Using PBEsol in CP2K 2026.2, we calculate the lattice parameter c of Ta3AlCo8 (C2/m) at several settings of the pressure, looking for the one that gives 6.678 Å within 0.002 Å. Runs are available at 0, 1.5, 3 and 4.5 GPa and at no other settings.

To begin, we try 0 GPa. The result is 6.703 Å. It helps to recall that pressure usually shortens the lattice parameters. With the value too high, this points us toward 1.5 GPa, which gives 6.690 Å. Drawing a straight line through the last two results, we expect the target near 2.9 GPa. We run at 3 GPa, the closest setting we can use, and get 6.679 Å. This result is close enough to the target, so the search stops after three runs.